Finding a target volume per atom among crystals that contain germanium

Question: which of 11 crystals that contain germanium has a volume per atom of 17.99 Å³, within 0.50 Å³? Method: PBE in VASP 6.6.1, one candidate per run.

Known values of mean atomic mass for the candidates:

\begin{tabular}{lrr}
\hline
candidate & structure & mean atomic mass (u) \\
\hline
SiGe7 & P-43m & 67.1 \\
Ge3Sn5Pb2 & Cm & 122.6 \\
CoPdGe & P-62m & 79.3 \\
BaNi2GeSn & I4mm & 89.2 \\
Si10GePb & Cm & 46.7 \\
Ti3GeO8 & P-4m2 & 28.7 \\
Co4SiGe3 & R3 & 60.2 \\
DyNiGe & Pnma & 97.9 \\
GePb3S4 & P4/mmm & 102.8 \\
Si5Ge2C & Pm & 37.2 \\
HoCo2Ge & Pnma & 88.9 \\
\hline
\end{tabular}

The choice is guided by earlier results for crystals that contain germanium. In these, a higher mean atomic mass mostly comes with a larger volume per atom.

The first run is for SiGe7. Its volume per atom is 23.35 Å³.

Too high. Si10GePb is chosen next for its lower mean atomic mass of 46.7 u. The result is 22.08 Å³.

Above the target. The search turns to Ti3GeO8, whose mean atomic mass is 28.7 u, a lower value. Its result is 11.58 Å³.

The last two points, joined by a straight line, reach the target near a mean atomic mass of 39.7 u. Si5Ge2C is the nearest candidate left (37.2 u). It gives 18.41 Å³.

This crystal is the one sought. The search ends.